Finding the biaxial strain in the (0001) plane that gives Cd3HgSe2S2 (P3m1) a chosen volume per atom

At what biaxial strain in the (0001) plane does the volume per atom of Cd3HgSe2S2 (P3m1) come to 26.367 Å³, within 0.040 Å³? To answer this, we carried out PBEsol calculations with VASP. The setting can take only the values -1, 0, +1 and +2 %, and no other values were available for the calculations.

The first run, at +1 %, gives 26.947 Å³. Our value is too high. We know that stretching a crystal usually gives it more volume, so the next setting to try is 0 %, and it yields 26.663 Å³. The linear estimate based on the last two runs is about -1.0 %. At -1 %, the nearest setting available, the result is 26.372 Å³. The result falls within the tolerance, which completes the search after three runs.